### Finding the biaxial strain in the (001) plane that gives Sc4InN5 (I4/m) the minimum direct gap we want

For Sc4InN5 (I4/m), we look for the biaxial strain in the (001) plane that brings the minimum direct gap to 1.465 eV, within 0.010 eV. Each run uses optB88-vdW in CP2K. Before these calculations, we relax the crystal structures with a different method, r2SCAN. The runs are limited to -1, 0, +1 and +2 %, and nothing in between.

Our first try is at +1 %, and it comes out at 1.546 eV. That lands above the target. To see which way to go, we run a second time at -1 % and get 1.437 eV. With the target trapped between -1 % and +1 %, we run 0 % next, which gives 1.492 eV. No setting does the job. The neighbours -1 % and 0 % bracket 1.465 eV, but both miss the tolerance. Of the two, 0 % gets nearest, with 1.492 eV. Interpolating linearly between them, we would hit 1.465 eV at about -0.5 %.